Selecting from crystals of space group Cm that contain carbon by density

Which of 12 crystals of space group Cm that contain carbon has a density of 3.0 g/cm³, within 0.1 g/cm³? We calculate the density with GFN1-xTB in tblite, one candidate at a time.

The table gives the known mean atomic mass of each candidate.

| candidate | mean atomic mass (u) |
|---|---|
| Si3SnC4 | 31.38 |
| Si4Ge4SnC | 53.36 |
| HfTaSi8C10 | 35.21 |
| SiGe2C2 | 39.47 |
| Si4GeC5 | 24.50 |
| Ti3VC2N2 | 30.82 |
| Si6SnC3 | 32.33 |
| Si4SnC5 | 29.11 |
| Ge3C | 57.48 |
| Si5C7 | 18.71 |
| Si2Ge3C5 | 33.41 |
| Si4PbC5 | 37.96 |

Earlier results on crystals of space group Cm that contain carbon guide the selection. Where the mean atomic mass is higher, the density is mostly higher as well.

The first calculation treats Si4SnC5 and yields 4.2 g/cm³. That is too high, so the next candidate has a lower mean atomic mass: Si5C7, at 18.71 u. It gives 3.0 g/cm³. The result matches the target of 3.0 g/cm³ within the tolerance. This is the crystal the search looks for.